The task is to find the biaxial strain in the (100) plane that brings the density of In2Ni6BiSb (Pmm2) to 9.269 g/cm³, within 0.010 g/cm³. Calculations with PET-OMat-S in UPET answer it. We restrict the search to -1, -0.5, 0, +0.5 and +1 %, since the setup allows runs at these settings only.

Our first run uses 0 % and returns 9.321 g/cm³. The result so far is too high. Since stretching a crystal usually lowers its density, the search moves to +1 %, which gives 9.226 g/cm³. A linear estimate from the last two runs puts the target near +0.55 %. We run the nearest available setting, +0.5 %, and get 9.273 g/cm³. This is within the tolerance, so the search ends.